This part concerns YN (rock salt). Using PBE0 calculations in VASP 6.6.1, I search for the biaxial strain in the (001) plane at which its minimum direct gap is 2.316 eV, give or take 0.002 eV. Before these calculations, the structures had been relaxed with r2SCAN. For this question I am limited to the settings -1.6, -0.8, 0, +0.8 and +1.6 %, and I cannot place runs between them.

I started at +1.6 %, which gives 2.322 eV.

Since the first value, taken at one end of the available settings, was too high, the remaining candidates all lie on a single side. Next comes 0 %, and it gives 2.304 eV.

From a straight line through the two most recent points, the target should be near +1.07 %. Running at +0.8 %, the closest available setting, gives 2.312 eV.

The search stops here without success. Between the neighbouring settings +0.8 % and +1.6 %, the result passes the target of 2.316 eV, but neither of them comes within the tolerance. Of the two, +0.8 % is closer, giving 2.312 eV. Linear interpolation between their results puts the target at about +1.12 %.